**ZrO2 (P2_1/c): setting the minimum direct gap by pressure**

Target: a minimum direct gap of 4.311 eV for ZrO2 (P2_1/c), within 0.030 eV. The setting varied is pressure, and each run uses WC in FLEUR MaX-R8.1. Before the calculations, the structures were relaxed using PBEsol. Runs can be performed only at 0, 4, 8, 12 and 16 GPa.

Starting at 0 GPa gives 3.640 eV. Because the opening run sat at an extreme of the range and fell short, the search can move in one direction only. 8 GPa is next and yields 4.108 eV. Drawing a straight line through the last two results gives about 11.5 GPa, so the next run is at 12 GPa, the nearest setting. It gives 4.194 eV. A linear estimate from the last two runs puts the target near 17.4 GPa. The closest setting available, 16 GPa, gives 4.293 eV. The run at 16 GPa gives 4.293 eV, which meets the target of 4.311 eV.